An effective hole mass of 0.47 mₑ, within 0.04 mₑ, is the target of this search among 9 crystals of space group P-3m1. For each candidate, the effective hole mass is obtained from a separate WC calculation in FLEUR MaX-R8.1. Relaxed structures from PBEsol served as input for the calculations reported here. Below, each candidate is listed with its band gap from earlier calculations.

| candidate | band gap (eV) |
|---|---|
| Sc2AlN3 | 0.31 |
| ScGa2InO6 | 2.10 |
| Sc2GaInO6 | 2.12 |
| BaCa2S3 | 1.88 |
| ScIn2N3 | 1.18 |
| Sc2GaN3 | 0.73 |
| Sc2InN3 | 0.98 |
| Al2GaInO6 | 2.62 |
| Lu2GaInO6 | 1.11 |

For crystals of space group P-3m1, it is known from earlier results that a larger band gap is mostly accompanied by a larger effective hole mass. This trend is used to select the next candidate.

1. The first candidate is ScIn2N3, for which an effective hole mass of 0.41 mₑ is obtained.
2. This result is below the target, so a crystal with a larger band gap is taken next: BaCa2S3, whose band gap is 1.88 eV. It gives 0.48 mₑ.

The target is thereby met within the tolerance, and this crystal is taken as the one looked for.